Among 10 crystals that contain boron, one is sought whose effective hole mass lies within 0.03 mₑ of 0.98 mₑ. Each candidate is calculated in turn with GLLB-SC in GPAW. No relaxation was performed at this stage. The structures had already been relaxed with PBE.

The candidates and their minimum direct gap, as obtained in earlier calculations, are set out below.

```
candidate         minimum direct gap (eV)
Al4InBN6 (P3m1)                       2.4
ScGa2BP4 (Pm)                         1.5
B6Sb (R-3m)                           3.2
B6P (R-3m)                            3.8
Ga4B3P7 (Cm)                          1.3
ScAl4BN6 (P3m1)                       5.0
Ga2B3P2N3 (Cm)                        2.5
YAl4BN6 (P3m1)                        4.3
GaBP2 (P3m1)                          1.4
Ba2MgB6O12 (R-3)                      9.3
```

Earlier results for crystals that contain boron show that those with a larger minimum direct gap mostly have a larger effective hole mass. This guides the choice of candidates.

Candidate 1: Ga4B3P7. Result: 0.28 mₑ. Below target. Next: B6Sb, larger minimum direct gap (3.2 eV). Result: 0.51 mₑ. Since the value lies below the target, YAl4BN6 is chosen for its larger minimum direct gap of 4.3 eV. Its result is 0.98 mₑ. The result matches the target of 0.98 mₑ, so this crystal is the one looked for, found after three runs.